### Setting the density of HgF2 (fluorite) through the pressure

Runs with SevenNet-l3i5+D3(BJ) in SevenNet 0.13.0 are to find the pressure at which the density of HgF2 (fluorite) is 9.894 g/cm³, within 0.040 g/cm³. The settings are limited to 0, 2.5, 5 and 10 GPa.

Run 1, at 0 GPa, gives 8.973 g/cm³.

Pressure raises the density. With the value too low, this points to 2.5 GPa, which gives 9.205 g/cm³.

A straight line through the last two runs reaches the target near 9.9 GPa. The nearest available setting is 10 GPa, which gives 9.871 g/cm³.

That meets the target of 9.894 g/cm³ within tolerance after three runs. Search complete.